Mean nearest-neighbour distance among crystals of three elements

In this part we want to find which of 11 crystals of three elements has a mean nearest-neighbour distance of 2.4406 Å, within 0.0500 Å. The mean nearest-neighbour distance is calculated for one candidate at a time with PBE+U in VASP.

For every candidate the mean atomic mass is already known, and we list it here.

| candidate | mean atomic mass (u) |
|---|---|
| TiMnO3 (R-3) | 30.2 |
| K2AgSb (Cmcm) | 77.0 |
| Pb3Te2S (P-3m1) | 151.5 |
| Ti2GeO6 (C222) | 29.4 |
| LuYCu2 (Heusler) | 97.7 |
| TiSiO4 (Pmn2_1) | 23.3 |
| TiSi3O8 (Cmmm) | 21.7 |
| NaLaO2 (R-3m) | 48.5 |
| BeCdF4 (Cmmm) | 32.9 |
| ZrSnO3 (cubic perovskite) | 51.6 |
| Zn2TeS (P-4m2) | 72.6 |

Among crystals of three elements, earlier results show that a larger mean nearest-neighbour distance is mostly found where the mean atomic mass is higher. This guided our choice.

1. First we calculated BeCdF4: 1.8290 Å.
2. This is too low, so next we tried a crystal with a higher mean atomic mass: K2AgSb, whose mean atomic mass is 77.0 u. It gives 3.1648 Å.
3. A linear estimate based on the last two results gives a mean atomic mass of about 53.1 u. Of the remaining crystals, ZrSnO3 is closest at 51.6 u, and its result is 2.2592 Å.
4. The result is too low. Zn2TeS, with a mean atomic mass of 72.6 u, is a candidate with a higher mean atomic mass, and it gives 2.4588 Å.

Since this is within the tolerance of the target, we can stop here.